# Finding the biaxial strain in the (001) plane at which Al2NiRu (P4/mmm) attains a chosen Fermi velocity

I sought the biaxial strain in the (001) plane at which the Fermi velocity of Al2NiRu (P4/mmm) reaches 5.236 ×10⁵ m/s within 0.005 ×10⁵ m/s, using PBEsol calculations in SIESTA. Calculations can be carried out only at the following settings: -1.6, -0.8, 0, +0.8 and +1.6 %.

I began at 0 % and obtained 5.252 ×10⁵ m/s. With the result above the target and no direction yet known, I tried −0.8 % next, which gave 5.286 ×10⁵ m/s. The change was in the wrong direction. Switching to +0.8 %, on the other side, gave 5.226 ×10⁵ m/s. Neither 0 % nor +0.8 % brought the result within the tolerance, although these adjacent settings bracket the target of 5.236 ×10⁵ m/s. The best of the two is +0.8 %, at 5.226 ×10⁵ m/s. By linear interpolation, the target would be met at approximately +0.49 %.